Calculations with r2SCAN in VASP were used to establish at which pressure the lattice parameter a of TiMoN2 (P-6m2) comes to 2.8473 Å, with a tolerance of 0.0020 Å. The runs are restricted to the settings 0, 3, 6 and 9 GPa.

At 0 GPa, the first calculation yielded 2.8605 Å. It is known that pressure usually shortens the lattice parameters. Because the current value is too high, 6 GPa was chosen next, and it yielded 2.8427 Å. As the results at 0 GPa and 6 GPa fall on either side of the target, 3 GPa was calculated next and gave 2.8514 Å. No setting meets the target. The target of 2.8473 Å lies between the results for the neighbouring settings 3 GPa and 6 GPa, but neither is within the tolerance. The closest result, 2.8514 Å, was obtained with 3 GPa. Linear interpolation between the two results reaches the target at about 4.4 GPa.